Finding the pressure that gives PtSn (NiAs type) a chosen minimum optical phonon frequency

In this search, the setting that changes is the pressure, and the goal is a minimum optical phonon frequency of 82.6 cm⁻¹ for PtSn (NiAs type), within 0.5 cm⁻¹. All runs use LDA in Quantum ESPRESSO. It helps to keep in mind that the calculations cover just 0, 2, 4 and 6 GPa, and nothing beyond these settings.

The search opens at 6 GPa, with a result of 88.5 cm⁻¹. The first run already used a setting at one end of the available range, and its result came out too high. That leaves only settings on one side to try, so the next run uses 2 GPa. It gives 82.5 cm⁻¹. With this, the target of 82.6 cm⁻¹ is met within the tolerance, and no further runs are needed.